## Searching films with (10-10) faces that contain nickel for a chosen surface energy

This example searches 10 films with (10-10) faces that contain nickel for a surface energy of 1.04 J/m², within 0.05 J/m². Using UPET with PET-OMat-S, we calculate the candidates one by one.

For each candidate, the mean nearest-neighbour distance is known from earlier calculations:

| candidate | crystal structure | film | mean nearest-neighbour distance (Å) |
|---|---|---|---|
| HfAlNi(10-10) | P-62m | 11.8 Å | 2.53 |
| TiGaNi(10-10) | P-62m | 5.8 Å | 2.48 |
| NiRuSi(10-10) | P-62m | 17.3 Å | 2.40 |
| FeCo8Ni3(10-10) | P-31m | 3.7 Å | 2.35 |
| InNi(10-10) | P6/mmm | 12.0 Å | 2.59 |
| Ni(10-10) | hcp | 8.5 Å | 2.43 |
| NiMoP2(10-10) | P6_3/mmc | 14.5 Å | 2.32 |
| ZrAlNi(10-10) | P-62m | 17.8 Å | 2.56 |
| NiPdBi2(10-10) | P-3m1 | 3.7 Å | 2.69 |
| Fe2Ni(10-10) | P-3m1 | 10.5 Å | 2.38 |

In earlier results for films with (10-10) faces that contain nickel, the mean nearest-neighbour distance and the surface energy have mostly moved in opposite directions, so that a larger mean nearest-neighbour distance usually means a lower surface energy. We follow this pattern when choosing the next candidate.

The search starts with NiMoP2(10-10), which gives 1.45 J/m².

Too high. NiRuSi(10-10), with a larger mean nearest-neighbour distance of 2.40 Å, comes next. It yields 2.07 J/m².

Contrary to the rule of thumb, NiRuSi(10-10) takes us further from the target. This shows that the mean nearest-neighbour distance is not the only thing that matters, and we go on. To lower the result, we selected a crystal with a larger mean nearest-neighbour distance: InNi(10-10), at 2.59 Å. Its calculation yields 1.03 J/m².

Since the result lies within the tolerance of the target, this is the crystal we were searching for.